The aim here is to find the pressure at which ZrHfO4 (Pc) has a lattice parameter a of 5.002 Å, within 0.007 Å, using PBEsol calculations in VASP. No intermediate settings are available, as runs are limited to 0, 2.5, 5, 7.5 and 10 GPa.

At 2.5 GPa, the initial run yields 5.071 Å.

At this point the result is too high. It is known that pressure usually shortens the lattice parameters, so the search moves to 7.5 GPa, obtaining 5.003 Å.

With this value inside the tolerance, the workflow finishes.